The task is to find, among 14 crystals that contain indium, a crystal whose minimum direct gap is 1.25 eV within 0.06 eV. Calculations with HSEsol in VASP treat one candidate after another. Before these calculations, the crystal structures had been relaxed with PBE. For every candidate, the mean atomic mass is known in advance:

```json
[
  {"candidate": "ZnIn6SnN8", "structure": "P3m1", "mean atomic mass (u)": 62},
  {"candidate": "YInN2", "structure": "P3m1", "mean atomic mass (u)": 58},
  {"candidate": "ZnIn6SiN8", "structure": "P3m1", "mean atomic mass (u)": 56},
  {"candidate": "GaIn3P4", "structure": "Pm", "mean atomic mass (u)": 67},
  {"candidate": "Sc3InN4", "structure": "P4/mmm", "mean atomic mass (u)": 38},
  {"candidate": "AlIn4P5", "structure": "R3m", "mean atomic mass (u)": 64},
  {"candidate": "Sc2AlInN4", "structure": "Cmmm", "mean atomic mass (u)": 36},
  {"candidate": "ZnIn6GeN8", "structure": "P3m1", "mean atomic mass (u)": 59},
  {"candidate": "ScInN2", "structure": "R3m", "mean atomic mass (u)": 47},
  {"candidate": "In2S3", "structure": "R-3c", "mean atomic mass (u)": 65},
  {"candidate": "YAlInN3", "structure": "P3m1", "mean atomic mass (u)": 45},
  {"candidate": "ScInN2", "structure": "P-3m1", "mean atomic mass (u)": 47},
  {"candidate": "GaInP2", "structure": "P3m1", "mean atomic mass (u)": 62},
  {"candidate": "YIn2N3", "structure": "P-3m1", "mean atomic mass (u)": 60}
]
```

Among crystals that contain indium, a higher mean atomic mass has mostly gone with a smaller minimum direct gap in earlier results, and the search uses this.

1. We begin with Sc2AlInN4. Its minimum direct gap comes out as 2.01 eV.
2. To lower the result, we choose ScInN2 (R3m), whose mean atomic mass of 47 u is higher. The calculation gives 2.16 eV.
3. Against the rule of thumb, ScInN2 (R3m) lies further from the target. Other factors than the mean atomic mass play a part, and we go on. To lower the result, we choose YIn2N3, whose mean atomic mass of 60 u is higher. The calculation gives 1.69 eV.
4. Since the value exceeds the target, GaIn3P4 follows, with a higher mean atomic mass of 67 u. It yields 1.23 eV.

This result lies within the tolerance, which identifies the crystal being searched for.